Picking a crystal from crystals that contain nitrogen by its band gap

One of 13 crystals that contain nitrogen is wanted with a band gap of 6.03 eV, within 0.10 eV. Candidates are calculated one at a time with G0W0@PBEsol, using VASP 6.6.1. All values refer to crystal structures that were relaxed beforehand with LDA.

Each candidate comes with a known mean atomic mass, collected in the table below.

| candidate | mean atomic mass (u) |
|---|---|
| In3BN4 (P3m1) | 51.41 |
| AlBN2 (P-4m2) | 16.45 |
| InAlN2 (R-3m) | 42.45 |
| Al3BN4 (P3m1) | 18.47 |
| Y3InN4 (Cmmm) | 54.70 |
| Sc2AlInN4 (Pmmm) | 35.97 |
| Al5InN6 (P-3m1) | 27.81 |
| RbKH4N2 (Pm) | 19.58 |
| YAlIn2N4 (P2/m) | 50.19 |
| Ga3AlN4 (P3m1) | 36.52 |
| YAlGa2N4 (P2/m) | 38.92 |
| AlGa2N3 (P3m1) | 34.74 |
| GaInN2 (P-4m2) | 53.14 |

For crystals that contain nitrogen, previous calculations show that those with a higher mean atomic mass usually have a smaller band gap, and the search makes use of this trend. The calculation begins with GaInN2 and returns 1.14 eV. The result falls short, which calls for a crystal with a lower mean atomic mass. The choice falls on Al3BN4, at 18.47 u, and the calculation gives 6.03 eV. With that, the target of 6.03 eV is met within the tolerance, and the search has found its crystal after two runs.